The task is to find the pressure at which the density of IrO2 (rutile) reaches 11.820 g/cm³, within 0.010 g/cm³. Calculations with PBEsol in VASP 6.6.1 answer this. Calculations are available only at 0, 1.5, 3 and 6 GPa.

The starting point is 0 GPa. There the value is 11.698 g/cm³.

A result that is too low calls for a change of setting. The change is chosen because pressure raises the density. 1.5 GPa is taken next. It yields 11.758 g/cm³.

By a straight line through the last two results, the target lies at about 3.1 GPa. Of the available settings, 3 GPa is nearest. It yields 11.816 g/cm³.

The result matches the target of 11.820 g/cm³ within the tolerance. No further run is needed.